# Selecting from crystals of space group Imm2 that contain antimony by their band gaps

This section searches 9 crystals of space group Imm2 that contain antimony for one with a band gap of 1.24 eV, to within 0.08 eV. Candidates are calculated one at a time with mBJ in VASP. All structures entering these calculations had previously been relaxed with PBEsol.

The following table gives the mean atomic mass of each candidate, which is known beforehand.

```
candidate     mean atomic mass (u)
GeSb2Te2Se2                    104
GaIn2SbAs2                      95
In3SbAsP                        95
AlGaInSb3                       96
Sn2Pb4Sb2O13                    72
Al2GaIn2Sb5                     96
Al2GaSb3                        81
AlGa2Sb3                        89
Hf2Pb4Sb2O13                    78
```

The choice was guided by a trend seen in earlier results for crystals of space group Imm2 that contain antimony, namely that a higher mean atomic mass mostly comes with a smaller band gap.

For Al2GaIn2Sb5, the first candidate, the band gap is 1.02 eV. This is too low, so a crystal with a lower mean atomic mass is tried next: In3SbAsP, whose mean atomic mass is 95 u. It gives 0.52 eV. The result for In3SbAsP moved away from the target, contrary to the rule of thumb, which shows that the mean atomic mass is not the only factor. The search nevertheless continues. Since the result lies below the target, the next candidate should have a lower mean atomic mass. This is AlGa2Sb3, with 89 u, and its calculation gives 1.23 eV. With this result the search is complete: this crystal is the one that was looked for, and it took three runs to find it.